## Selection of a crystal with a prescribed electron affinity from films that contain oxygen

Out of 14 films that contain oxygen, the search looks for one with an electron affinity of 1.957 eV ± 0.200 eV. Each candidate is calculated in turn with AM05 in SIESTA. Before the present calculations, each structure was relaxed with PBEsol.

The band gap of each candidate is known from earlier calculations and is listed below.

| candidate | crystal structure | film | band gap (eV) |
|---|---|---|---|
| ZrHfO4(100) | Cmmm | 13.7 Å | 3.6 |
| SiO2(100) | rutile | 10.5 Å | 4.5 |
| TaNbO5(010) | Cm | 5.8 Å | 2.3 |
| In2O3(0001) | R-3c | 4.9 Å | 1.4 |
| MgSnO2(010) | P2_1/m | 3.5 Å | 1.7 |
| Al3InO6(0001) | – | 9 Å, In at the surface | 2.3 |
| GeSnO4(001) | P-42_1m | 6.1 Å | 1.2 |
| Al2O3(11-20) | R3m | 4.5 Å | 2.9 |
| NbCrO4(100) | I-4m2 | 7.7 Å | 0.2 |
| BaCaZr2O6(100) | Imm2 | 5.8 Å | 4.0 |
| HfO2(100) | P4_2/nmc | 3.6 Å | 3.9 |
| TiO2(101) | P4_2/mnm | 9.9 Å | 2.1 |
| GeO2(110) | rutile | 12.5 Å | 1.4 |
| InGaZnO4(11-20) | R3m | 8.3 Å | 1.5 |

The choice of candidate is guided by earlier results for films that contain oxygen: where the band gap is larger, the electron affinity is mostly smaller. The first candidate is TiO2(101), with an electron affinity of 4.426 eV. To bring the result down, a crystal with a larger band gap is chosen, namely BaCaZr2O6(100) at 4.0 eV, and it yields 0.636 eV. A straight line through the last two results puts the target at a band gap of about 3.3 eV. Of the remaining candidates, ZrHfO4(100) comes nearest (3.6 eV) and gives 3.558 eV. The straight line through the two most recent results reaches the target at a band gap of about 3.8 eV. HfO2(100), whose band gap of 3.9 eV is nearest, yields 2.070 eV. This value lies within the tolerance, which identifies the crystal sought. The search stops after four runs.